This search finds the biaxial strain in the (001) plane that gives ZrHf3N2 (Amm2) a mean nearest-neighbour distance of 2.229 Å, within 0.002 Å. Each run is a PBE calculation in Quantum ESPRESSO. Only the settings -3, -2, -1 and 0 % can be computed.

Starting at −2 %, the value is 2.215 Å. It is known that stretching a crystal usually moves its atoms apart. The value so far is too low, so the search continues with 0 %, which yields 2.242 Å. A straight line through the last two runs reaches the target at about −1.0 %. The nearest available setting, −1 %, gives 2.230 Å. The result lies close enough to 2.229 Å, within the tolerance, and the search is complete.